Biaxial strain in the (0001) plane required for a given density in Ti2AlCuO6 (R3)

At which biaxial strain in the (0001) plane does the density of Ti2AlCuO6 (R3) reach 4.85 g/cm³, within 0.01 g/cm³? This is determined by calculations with rigid-ion Morse in LAMMPS 22 Jul 2025. The available settings are limited to -1.2, 0, +1.2 and +2.4 %.

Run 1, at 0 %: 4.93 g/cm³. Result so far: too high. It is known that stretching a crystal usually lowers its density. Accordingly, +2.4 % was run next and gave 4.76 g/cm³. A straight line through the last two runs reaches the target at about +1.1 %. The nearest available setting, +1.2 %, gives 4.84 g/cm³. This falls within the tolerance, so no further settings were tried.